The aim of this series of runs is to find the strain along [100] under uniaxial stress at which the transverse strain of Zr2TiMoS8 (P2/m) reaches -0.185 %, within 0.040 %. Each run is a rev-vdW-DF2 calculation in VASP 6.6.1. Runs can be carried out at -2, -1, +1 and +2 % and at no other settings.

The first run, at -1 %, gives 0.188 %.

The value so far was too high, and since a crystal that is stretched in one direction usually shrinks across it, the search moved to +2 %, which gave -0.337 %.

According to a linear estimate based on the last two runs, the target is reached at about +1.1 %. The nearest available setting is +1 %, where the result is -0.164 %.

This is within the tolerance of the target, so the search ended here after three runs.